One of 12 crystals that contain barium is to be found whose Young's modulus is 197 GPa, to within 6 GPa. PBE calculations in the unnamed plane-wave code treat one candidate at a time.

Each candidate's volume per atom, as found in earlier calculations, is given in the table.

| candidate | structure | volume per atom (Å³) |
|---|---|---|
| BaMg4Si3 | P4/mmm | 23.0 |
| Ba2ZrTiO6 | Amm2 | 14.4 |
| Ba2LaSbO6 | C2/m | 16.5 |
| BaSrSi4 | C222_1 | 24.5 |
| BaEuSi4 | P-3m1 | 23.1 |
| Ba2ZrHfO6 | P4/mmm | 15.0 |
| Ba2Cd2BiAsF2 | P4mm | 25.8 |
| Ba2ScTaO6 | P4/mmm | 14.3 |
| BaHfTi2O6 | P4/mmm | 12.1 |
| BaSrZr2O6 | Pmm2 | 14.8 |
| Ba4Zr2SnPbO12 | I4/mmm | 15.2 |
| BaNbO3 | cubic perovskite | 14.0 |

Earlier results for crystals that contain barium show that those with a larger volume per atom mostly have a lower Young's modulus. This guides the choice. The search starts with Ba2ScTaO6, which gives 228 GPa. The result is above the target. A larger volume per atom is needed, so Ba2LaSbO6 (16.5 Å³) comes next and gives 100 GPa. By a straight line through the last two points, the target lies near a volume per atom of 14.8 Å³. BaSrZr2O6, with 14.8 Å³, comes closest and gives 196 GPa. With this result the target 197 GPa is met, and this crystal is the answer.